Calculations at the rev-vdW-DF2 level in CP2K 2026.2 are used here to find at which strain along [001] under uniaxial stress the density of RbNbO3 (Amm2) equals 5.427 g/cm³, within 0.010 g/cm³. At present, the calculations can be carried out at -2.4, -1.2, 0, +1.2 and +2.4 % only.

A first run at +2.4 % comes out at 5.252 g/cm³. The value so far is too low. Because stretching a crystal usually lowers its density, the next run uses 0 %, which gives 5.371 g/cm³. Using a straight line through the two latest results gives about −1.1 %, and the run at −1.2 %, the nearest setting, gives 5.423 g/cm³. With this result inside the tolerance, no further runs are needed.

In the table that follows, each run described so far is listed in the order in which it was made.

| strain (%) | density (g/cm³) |
|---|---|
| 2.4 | 5.252 |
| 0 | 5.371 |
| −1.2 | 5.423 |